The question here is which of the 8 crystals that contain cadmium comes to a band gap of 2.666 eV, to within 0.100 eV. Calculations are done one candidate at a time, with PBE+U in GPAW. The crystal structures had been relaxed beforehand with PBEsol, not with the method used for these calculations. Each candidate's mean atomic mass, known in advance, is as follows.

```json
[
  {"candidate": "CdCoO3", "structure": "P4/mmm", "mean atomic mass (u)": 44},
  {"candidate": "Cd5CuO6", "structure": "P31m", "mean atomic mass (u)": 60},
  {"candidate": "CaCd5O6", "structure": "P-62m", "mean atomic mass (u)": 58},
  {"candidate": "CdNiO4", "structure": "Imma", "mean atomic mass (u)": 39},
  {"candidate": "V2Cd2O7", "structure": "C2/m", "mean atomic mass (u)": 40},
  {"candidate": "V2ZnCdO7", "structure": "C2", "mean atomic mass (u)": 36},
  {"candidate": "Cd5SnO6", "structure": "P31m", "mean atomic mass (u)": 65},
  {"candidate": "Mg2Cd3Co3O8", "structure": "Pm", "mean atomic mass (u)": 43}
]
```

For crystals that contain cadmium, earlier results link a higher mean atomic mass to a smaller band gap in most cases, so candidates were chosen with this in mind.

1. The search begins with CaCd5O6, whose band gap comes out at 0.175 eV.
2. To bring the value up, a candidate with a lower mean atomic mass is needed. V2ZnCdO7, whose mean atomic mass is 36 u, gives 2.595 eV.

The result lies within the tolerance, which makes this the crystal being looked for.